Setting the lattice parameter b of Th2P2SeS (P2_1/m) through the pressure

Calculations with PBEsol in the unnamed code are used to find at which pressure the lattice parameter b of Th2P2SeS (P2_1/m) comes to 3.924 Å, within 0.002 Å. Runs are possible only at 0, 1, 2, 3 and 4 GPa.

A first calculation at 4 GPa yields 3.914 Å. The last result is too low, and pressure usually shortens the lattice parameters. The next setting is 3 GPa. It yields 3.925 Å. This is within the tolerance, so the search ends.